# Searching crystals of space group I4/mmm for a target minimum direct gap

Using r2SCAN in VASP, the minimum direct gap was computed candidate by candidate to find, among 14 crystals of space group I4/mmm, one at 2.7 eV within 0.1 eV.

For each candidate, the mean nearest-neighbour distance had been obtained in earlier calculations. These values are shown below.

```
candidate,mean nearest-neighbour distance (Å)
Sr2ZnN2,2.116
Y2MgO4,2.030
Cd4CF4,2.277
AlSe,2.478
ZrPb2O4,2.165
Sr2ZnP2,2.530
Ti3Bi4O12,2.038
Ca4As2O,2.572
NaAgS,2.481
Ag5I4F,2.667
Sr2ZnAs2,2.610
Ba2HgH6,2.250
Ti2Pb3O7,2.131
Ba3Ga2O6,2.162
```

For crystals of space group I4/mmm, earlier results indicated that the minimum direct gap was mostly smaller when the mean nearest-neighbour distance was larger. The choice of candidates followed this trend.

First, 3.7 eV was obtained for Y2MgO4.

To lower the result, we selected Ba2HgH6, whose mean nearest-neighbour distance of 2.250 Å was larger, and obtained 1.7 eV.

A straight line through the last two results placed the target at a mean nearest-neighbour distance of about 2.140 Å. Of the remaining candidates, Ti2Pb3O7 came closest, with 2.131 Å, and gave 2.2 eV.

Since the value fell short of the target, the next candidate was chosen with a smaller mean nearest-neighbour distance. The calculation for Ti3Bi4O12 (2.038 Å) yielded 2.8 eV.

This value fell within the tolerance, so the crystal was accepted and the search was concluded.